**Search among films with (001) faces that contain platinum for a specified work function**

A work function of 5.62 eV, within 0.05 eV, was sought among 10 films with (001) faces that contain platinum by calculating one candidate at a time with PBE in GPAW 26.7.0.

Earlier calculations have provided the mean nearest-neighbour distance for each candidate. These values are given below.

```
candidate       crystal structure                     film  mean nearest-neighbour distance (Å)
Al2CuAgPt(001)                  –   9 Å, Pt at the surface                                2.511
BaPtGe(001)                 P2_13                   13.7 Å                                2.688
PtBiTe(001)                 P2_13                   13.5 Å                                2.743
PtSi(001)                    Pnma                    9.0 Å                                2.422
AlPt(001)                   P2_13                    4.9 Å                                2.527
Pt(001)                       fcc                   17.9 Å                                2.787
Au3Pt2(001)                     –  10 Å, Pt at the surface                                2.867
VPt2(001)                    Immm                   12.6 Å                                2.703
PtGe(001)                    Pnma                    9.2 Å                                2.510
Pd3Pt2(001)                     –  10 Å, Pt at the surface                                2.764
```

For films with (001) faces that contain platinum, earlier results indicate that the work function is mostly larger where the mean nearest-neighbour distance is larger. This was taken into account when the candidates were chosen.

The first candidate is AlPt(001), whose work function was calculated as 4.69 eV.

This result is too low, so a candidate with a larger mean nearest-neighbour distance was taken next: VPt2(001), with a mean nearest-neighbour distance of 2.703 Å. It gave 5.22 eV.

According to a linear estimate, a mean nearest-neighbour distance of about 2.836 Å is required. The nearest candidate left is Au3Pt2(001), at 2.867 Å, which gave 5.79 eV.

The two most recent results, joined by a straight line, point to a mean nearest-neighbour distance of roughly 2.818 Å. Pt(001), with 2.787 Å, is the nearest remaining candidate, and its calculation gave 5.64 eV.

With this, the sought crystal was found after four runs in total.